Among 14 crystals that contain potassium, we look for a band gap of 1.48 eV, within 0.30 eV. Calculations with PBE in GPAW handle one candidate at a time. These calculations start from structures relaxed with LDA.

We already know the mean atomic mass of all candidates. Here it is:

| candidate | mean atomic mass (u) |
|---|---|
| KLaTi2O6 (P4/mmm) | 37.0 |
| K2TaNbO6 (P4/mmm) | 44.8 |
| K5AuAsP (P6_3mc) | 62.3 |
| CsKCl2 (P4/mmm) | 60.7 |
| RbKPb2O3 (R-3m) | 83.9 |
| KCl (CsCl type) | 37.3 |
| RbKRe4As4 (C2/m) | 116.9 |
| K2SiF6 (Fm-3m) | 24.5 |
| K2Ga3 (I4/mmm) | 57.5 |
| KHF2 (I4/mcm) | 19.5 |
| KScO2 (R-3m) | 29.0 |
| K2Sn2O3 (R-3m) | 51.9 |
| KLaO2 (R-3m) | 52.5 |
| K2TaNbSe6 (P4/mmm) | 82.6 |

For crystals that contain potassium, the mean atomic mass and the band gap tend to move in opposite directions. Earlier results show that a higher mean atomic mass mostly means a smaller band gap. The search follows that hint.

Starting with K2Sn2O3, we get 0.87 eV. This is below the target. A candidate with a lower mean atomic mass should help, and K2TaNbO6 has one, at 44.8 u. Its result is 1.67 eV. This crystal is the one the search was looking for.